Target: a mean nearest-neighbour distance of 2.0608 Å for InCuSn2O6 (R3), within 0.0008 Å. Calculations with vdW-DF-cx in SIESTA search over strain along [11-20] under uniaxial stress. Runs can be made at -2, -1, 0, +1 and +2 % and at no other settings.

Run one: +2 %, with 2.0735 Å. It is known that stretching a crystal usually moves its atoms apart. With the current value too high, the next setting is +1 %, giving 2.0704 Å. The last two runs, joined by a straight line, point to about -2.1 %. -2 % is the closest available and gives 2.0592 Å. One side of the target is at -2 %, the other at +1 %. The run at 0 %, between them, gives 2.0680 Å. The results at -2 % and 0 % bracket the target. At -1 %, between them, the result is 2.0634 Å. The search ends without a match. The target of 2.0608 Å falls between the results for -2 % and -1 %, both outside tolerance. -2 % comes closest with 2.0592 Å, and linear interpolation puts the target at about -1.6 %.